The aim was to find, among 11 crystals that contain arsenic, one whose maximum zone-centre phonon frequency without LO shift is 339.26 cm⁻¹ to within 10.00 cm⁻¹. I used MACE-MPA-0 in MACE 0.3.16 and calculated one candidate at a time. The known mean atomic mass of the candidates is as follows.

| candidate | mean atomic mass (u) |
|---|---|
| Al6As3P2N (P31m) | 38.6 |
| GaIn4As5 (R3m) | 90.4 |
| Al3Ga4BiAs6 (I-4m2) | 72.7 |
| Hf3CoRu2As3 (Amm2) | 113.5 |
| In3As2P (I-4m2) | 87.5 |
| InAs (zinc blende) | 94.9 |
| Ga6As3P2N (P3m1) | 59.9 |
| Al3Sb3AsP5 (Pmm2) | 56.3 |
| Ba2TaAsO6 (Fm-3m) | 62.7 |
| AlGa4As4P (I-4m2) | 63.7 |
| In5Sb2As3 (I-4m2) | 104.2 |

I relied on a trend seen in earlier results for crystals that contain arsenic: where the mean atomic mass is higher, the maximum zone-centre phonon frequency without LO shift mostly falls.

1. My first calculation was for Hf3CoRu2As3. The result is 249.02 cm⁻¹.
2. The result lies below the target, so the next candidate was In5Sb2As3, with a lower mean atomic mass of 104.2 u. Its result is 202.89 cm⁻¹.
3. The result for In5Sb2As3 moved away from the target, against the rule of thumb, so the mean atomic mass is not all that counts. I continue the search. Since the result is too low, the next candidate has a lower mean atomic mass. I chose In3As2P (87.5 u), which gives 293.32 cm⁻¹.
4. The linear estimate from the last two results is a mean atomic mass of about 79.0 u. Among the remaining crystals, Al3Ga4BiAs6 with 72.7 u is nearest, and its result is 334.83 cm⁻¹.

So this is the crystal that the search was meant to find, reached after four runs.